Finding the biaxial strain in the (100) plane that gives Mn2Fe2Ni11Pd (Amm2) a chosen density

Calculations with SevenNet-l3i5 in SevenNet seek the biaxial strain in the (100) plane at which the density of Mn2Fe2Ni11Pd (Amm2) equals 8.72 g/cm³, within 0.01 g/cm³. The possible settings are -1, 0, +1 and +2 %. Values between them were not calculated.

The first run, at 0 %, gives 8.83 g/cm³.

The last result was too high. In general, stretching a crystal usually lowers its density. This led to +2 % as the next setting, with a result of 8.72 g/cm³. With 8.72 g/cm³ at +2 %, the target is met. The search used two runs.